Which of 11 crystals of space group P6_3mc has a band gap of 1.11 eV within 0.02 eV? To answer this, candidates were calculated one after another using LDA as implemented in FLEUR. Structural relaxation had been carried out with r2SCAN+D3(BJ) before the present calculations. The following table gives the known mean atomic mass for every candidate.

| candidate | mean atomic mass (u) |
|---|---|
| SnS2 | 61 |
| SnSeS | 77 |
| NiSe2 | 72 |
| GaInS2 | 62 |
| BiTeI | 154 |
| BiTeCl | 124 |
| BiTeBr | 139 |
| NiO2 | 30 |
| BiTeF | 119 |
| PbI2 | 154 |
| WTeSe | 130 |

Among crystals of space group P6_3mc, a higher mean atomic mass has in earlier results mostly gone with a larger band gap. The selection of candidates was guided accordingly.

For NiO2, taken first, the result is 0.76 eV. The result is under the target, so we moved to GaInS2, a crystal with a higher mean atomic mass (62 u). Its value is 0.82 eV. The value lies below the target. The next candidate, SnSeS, has a higher mean atomic mass of 77 u and yields 0.59 eV. For SnSeS, the value departs from the target instead of approaching it. The mean atomic mass alone therefore does not account for the trend. As the result falls short of the target, we turned to BiTeCl, whose mean atomic mass is higher (124 u). The calculated value is 1.10 eV. This crystal is therefore the one sought, and the search ends here.